### Search over biaxial strain in the (001) plane for a target in-plane stress in SiGe (P2_1/m)

At what biaxial strain in the (001) plane does the in-plane stress of SiGe (P2_1/m) come to -1.88 GPa, within 0.40 GPa? To answer this, we ran calculations with PBEsol in GPAW 26.7.0 at a sequence of settings. Only the settings -2, -1, +1 and +2 % were available for runs, and no values between them have been computed.

We began at -2 % and obtained -3.84 GPa. The value obtained so far was too low, and since more stretching needs more tensile stress, the search moved to +1 %, which gave 1.80 GPa. Drawing a straight line through the two most recent results puts the target near -1.0 %. We therefore chose -1 %, which is as close as the settings allow, and found -1.88 GPa. The result matches the target of -1.88 GPa within the tolerance, and with three runs made the search was finished.

The runs discussed in this report are summarised below, arranged in the order in which they were performed.

```
strain (%),in-plane stress (GPa)
-2,-3.84
1,1.80
-1,-1.88
```